This experiment searches 12 crystals of three elements for a maximum zone-centre phonon frequency without LO shift of 591.35 cm⁻¹, allowing 20.00 cm⁻¹ either way. Each candidate is calculated separately with PBE, using SIESTA.

The table below summarises the volume per atom for each candidate, taken from earlier calculations.

```
candidate	structure	volume per atom (Å³)
Mg2ZnPt3	R-3m	16.98
WSnS5	I4mm	32.10
LiSbF6	R-3	15.39
ScInN2	Pmmn	12.43
TiMnO4	Cmmm	10.08
Zn2SbBr	R-3m	23.51
CaMnSb2	I4/mmm	25.61
ScVC2	R-3m	10.55
InAg2Sn	Cmmm	21.81
Sc2SO2	I4/mmm	14.28
Sr4Sb2O	I4/mmm	31.11
MgCuO2	R-3m	9.84
```

Earlier results for crystals of three elements show that those with a larger volume per atom mostly have a lower maximum zone-centre phonon frequency without LO shift. This guides the choice of the next candidate.

We start with ScVC2. Its maximum zone-centre phonon frequency without LO shift comes out as 690.78 cm⁻¹. The result lies above the target, which points to a larger volume per atom. The next candidate is Sc2SO2, with 14.28 Å³, and it gives 609.92 cm⁻¹. The search stops at Sc2SO2, whose value of 609.92 cm⁻¹ is close enough to 591.35 cm⁻¹. It took two runs.